This search asks which share of Sn replaced by Zr gives SnO2 (C2/m) a lattice parameter c of 7.0087 Å, within 0.0060 Å. The calculations are done with PBEsol in the unnamed plane-wave code. Runs can be done at 0, 25, 50, 75 and 100 %, but not at any setting in between or beyond.

A first calculation at 0 % yields 6.8069 Å. The first run used the setting at one end of the range, and its value came out too low. That leaves only settings on one side, so the next run uses 50 %. It gives 6.9644 Å. A straight line through the last two runs reaches the target at about 64 %. The nearest available setting is 75 %, which gives 7.0084 Å. The run at 75 % gives 7.0084 Å, which meets the target, so we stop after three runs.

For reference, here are all the runs in the order they were carried out.

| share replaced (%) | c (Å) |
|---|---|
| 0 | 6.8069 |
| 50 | 6.9644 |
| 75 | 7.0084 |